Among 12 crystals that contain molybdenum, we seek one whose formation energy equals -1.1263 eV/atom within 0.0300 eV/atom. The formation energy is computed with PBE+D3(BJ) in GPAW, for a single candidate per run.

We begin from values obtained in earlier calculations. The volume per atom of each candidate is shown below.

```
candidate           volume per atom (Å³)
Ta2Mo2O11 (R-3m)                    15.6
ReW2MoSe8 (P-6m2)                   19.6
MoSeS (P3m1)                        18.4
MoSnTe2Se2 (P-6m2)                  23.9
TiWMo2Se8 (P-6m2)                   20.0
Mo4Te2Se5S (P3m1)                   20.3
MoSnS4 (Cm)                         19.5
MoSnTeS3 (P3m1)                     21.2
Mo2SeS3 (P-3m1)                     17.8
Ti2VMoS8 (P3m1)                     17.6
Mo2SeS3 (Pmc2_1)                    17.9
TaMoSe4 (P-6m2)                     20.5
```

To guide the choice, we rely on a trend seen in earlier results for crystals that contain molybdenum: where the volume per atom is larger, the formation energy is mostly higher as well. We start with TaMoSe4 and obtain a formation energy of -0.7357 eV/atom. That is too high, so a crystal with a smaller volume per atom is next: MoSnS4, with a volume per atom of 19.5 Å³. It gives -0.4670 eV/atom. Against expectation, the value for MoSnS4 moved away from the target. We keep in mind that the volume per atom is only a rough guide and carry on. Since we are above the target, we move to a smaller volume per atom. Ti2VMoS8, at 17.6 Å³, gives -1.1259 eV/atom. The search is complete: this is the crystal we were after, found after three runs.